Tuning the band gap of CaZn2Sb2 (P-3m1) by thickness of a film with (10-11) faces

At which thickness of a film with (10-11) faces does the band gap of CaZn2Sb2 (P-3m1) reach 0.32 eV, within 0.02 eV? Calculations with PBE in VASP 6.6.1 answer the question. Calculations are available only at 3.5, 6.9, 10.4 and 13.8 Å.

Starting at 6.9 Å, the result is 0.55 eV. The value is too high, and a single run does not tell which direction to take, so a second run follows at 10.4 Å, giving 0.43 eV. The direction was right, but the step was too short. A run at 13.8 Å, further along, gives 0.32 eV. This meets the target of 0.32 eV within the tolerance, which ends the search.